Which pressure brings the mean nearest-neighbour distance of Cs2PdC2 (P-3m1) to 2.2062 Å? We accept results within 0.0030 Å. Each run is done with Quantum ESPRESSO at the PBE level. Runs are only possible at 0, 0.5, 1 and 2 GPa.

The search begins at 1 GPa, with a result of 2.2289 Å. The search stands at a value that is too high. It is known that pressure usually brings the atoms closer together. Following that, the next setting is 2 GPa. It gives 2.2060 Å.

The result falls within the tolerance. The search is done, with two runs in total. For exactly 2.2062 Å, interpolation gives a setting of about 1.991 GPa.